We search 14 crystals with the rock-salt structure for a Debye temperature of 216.80 K, allowing 30.00 K. The candidates are calculated one after another with AM05, using VASP. We already know the mean atomic mass of each candidate. The values are these:

| candidate | mean atomic mass (u) |
|---|---|
| TiP | 39.42 |
| SrS | 59.84 |
| NaBr | 51.45 |
| TaC | 96.48 |
| SnSe | 98.84 |
| TiN | 30.94 |
| LaO | 77.45 |
| NbC | 52.46 |
| PbS | 119.63 |
| SnS | 75.38 |
| TiAs | 61.39 |
| LaP | 84.94 |
| ScN | 29.48 |
| HfN | 96.25 |

Among crystals with the rock-salt structure, a higher mean atomic mass mostly goes with a lower Debye temperature, according to earlier results. We use this to choose the next candidate.

The search starts with TaC, which gives 588.39 K.

This is too high, so the next candidate should have a higher mean atomic mass: PbS, with 119.63 u. It gives 233.13 K.

This is the crystal we were looking for, so the search ends here.